We searched for the biaxial strain in the plane normal to [001] that brings the volume per atom of Lu (hcp) to 30.32 Å³ within 0.10 Å³, using PBE in the unnamed plane-wave code. The possible settings are -1.14, -0.43, -0.36, 0, +2.51, +3.83 and +4.65 %, and no others.

First result: 29.18 Å³, at 0 %.

The current value is too low. Stretching a crystal usually gives it more volume, so +2.51 % is the next choice, and it gives 30.32 Å³.

The result is within tolerance, which ends the search after two runs.